The aim is to locate the biaxial strain in the (001) plane for which the mean nearest-neighbour distance of NiRuGe2 (P4/mmm) comes to 2.600 Å within 0.002 Å, using PBE in VASP 6.6.1. We can run the calculation at -1.5, 0, +1.5 and +3 % and at no other setting.

Starting at +3 %, the calculation yields 2.616 Å. At this point the result is too high. We know that stretching a crystal usually moves its atoms apart, so the search moves to +1.5 %, and that run gives 2.599 Å.

That is within the tolerance of the target, so the search stops here. If the value is to be 2.600 Å exactly, interpolation between the runs gives about +1.59 %.